Our goal is a crystal with an ionisation energy of 5.26 eV, within 0.10 eV, chosen from 15 films with (110) faces. The calculations use LDA in Quantum ESPRESSO 7.5, and we run them for one candidate at a time. The table below lists the band gap of each candidate, known from earlier calculations.

| candidate | crystal structure | film | band gap (eV) |
|---|---|---|---|
| InP(110) | zinc blende | 6.2 Å | 0.4 |
| HfSiO4(110) | I4_1/amd | 6.9 Å | 4.3 |
| Si4SeO7(110) | – | 12 Å, Se at the surface | 2.4 |
| B5As2P3(110) | – | 8 Å, As at the surface | 0.3 |
| ZnTe(110) | zinc blende | 6.4 Å | 1.3 |
| AlSb(110) | zinc blende | 19.5 Å | 0.6 |
| In2Si2O7(110) | C2/m | 10.3 Å | 2.4 |
| ScAlN2(110) | P4/mmm | 12.8 Å | 1.1 |
| GaCuSe2(110) | I-42d | 3.9 Å | 1.8 |
| RbKCl2(110) | P4/mmm | 9.4 Å | 4.8 |
| TiO2(110) | I4_1/amd | 6.6 Å | 2.2 |
| CdTe(110) | zinc blende | 4.5 Å | 1.9 |
| Pb2SeS(110) | P4/mmm | 6.0 Å | 1.3 |
| CdO(110) | – | 14 Å, Cd at the surface | 0.2 |
| InSb(110) | zinc blende | 4.6 Å | 1.0 |

Among films with (110) faces, a larger band gap mostly goes together with a higher ionisation energy, as earlier results show. This gives us a useful hint for choosing the next candidate.

We begin the search with GaCuSe2(110). The result is 5.75 eV.

Since the value exceeds the target, the next candidate should have a smaller band gap. The calculation for ZnTe(110), whose band gap is 1.3 eV, gives 5.32 eV.

That is within the tolerance, which means we have found the crystal we wanted.